We look for the strain along [001] under uniaxial stress that brings the phonon-limited hole mobility at 300 K across the stress of GaInP2 (P-4m2) to 263.8 cm²/(V s), with a tolerance of 2.0 cm²/(V s). The calculations use r2SCAN as implemented in VASP. Mobilities combine HSE06 bands (VASP) with GGA electron–phonon couplings (Quantum ESPRESSO). Runs can be carried out at -1, -0.5, 0, +0.5 and +1 % but not in between or beyond these settings.

The search begins at −0.5 %, with a result of 240.6 cm²/(V s). The result lies below the target. To learn which way to go, we add a run at +0.5 %, which gives 257.2 cm²/(V s).

A straight line through the last two runs reaches the target at about +0.90 %. The nearest available setting is +1 %, which gives 264.1 cm²/(V s). The result falls within the tolerance, which completes the search in three runs.